Which thickness of a film with (110) faces brings the minimum direct gap of Cs2SnCl6 (Fm-3m) to 2.562 eV, within 0.010 eV? Calculations with vdW-DF-cx, carried out in SIESTA 5.4.2, settle this. The structures used here come from an earlier relaxation with PBEsol. Calculations can be run only at the settings 3.7, 7.3, 11 and 14.6 Å.

Starting at 7.3 Å, we obtain 2.869 eV. This is too high. One run does not show which way to go, so a second run follows at 14.6 Å. It gives 2.567 eV. The result falls within the tolerance around the target. The search is complete after two runs.